# Adjusting the density of BiSe (P-3m1) by biaxial strain in the (0001) plane

We want to find the biaxial strain in the (0001) plane at which the density of BiSe (P-3m1) comes to 8.13 g/cm³, to within 0.01 g/cm³, and use PBE+D3(BJ) calculations in GPAW for this purpose. It is worth keeping in mind that the runs are limited to a fixed set of settings, namely -1.6, -0.8, 0, +0.8 and +1.6 %.

We start at 0 % and obtain 8.24 g/cm³. As stretching a crystal usually lowers its density, and the present value is too high, the search moves towards +0.8 %. With this setting we obtain 8.18 g/cm³. The linear estimate from the last two runs is about +1.47 %. The nearest available setting is +1.6 %, and there the value is 8.13 g/cm³. This agrees with the target within the tolerance, which concludes the search.